Among crystals of space group R-3m that contain tellurium: finding a crystal with a given transverse speed of sound

The question was which of 11 crystals of space group R-3m that contain tellurium had a transverse speed of sound of 1.856 km/s, within 0.020 km/s. We calculated the transverse speed of sound one candidate at a time, with SevenNet-0 in SevenNet.

For each candidate, the mean atomic mass was known in advance. The table gives it.

\begin{tabular}{lr}
\hline
candidate & mean atomic mass (u) \\
\hline
In2PTe & 97.05 \\
NaBiTe2 & 121.79 \\
TiSn3Te8 & 118.73 \\
CuAsTe2 & 98.42 \\
YScTe2 & 97.27 \\
Sn2TeSe & 111.00 \\
KBiTe2 & 125.82 \\
NaCrTe2 & 82.55 \\
TlBiTe2 & 167.14 \\
LuScTe2 & 118.78 \\
DyScTe2 & 115.66 \\
\hline
\end{tabular}

Among crystals of space group R-3m that contain tellurium, a higher mean atomic mass had mostly gone with a lower transverse speed of sound in earlier results. We used this to choose.

1. TlBiTe2 was calculated first. The transverse speed of sound was 1.265 km/s.
2. Too low. The next candidate needed a lower mean atomic mass. KBiTe2 had 125.82 u and gave 1.416 km/s.
3. That was too low. So a crystal with a lower mean atomic mass came next: In2PTe, with 97.05 u. It gave 1.914 km/s.
4. Fitting a straight line to the last two results gave a mean atomic mass of about 100.40 u. The next run was on CuAsTe2, with 98.42 u. The value was 1.776 km/s.
5. The result was below the target. We chose YScTe2, whose mean atomic mass was lower at 97.27 u. It gave 1.878 km/s.

The target window for mean atomic mass was set at 97.27 u to 98.42 u. It followed from the earlier results and the rule that guided the search. No candidate left untried had a mean atomic mass inside it. The nearest value was YScTe2's, 1.878 km/s. The search ended there.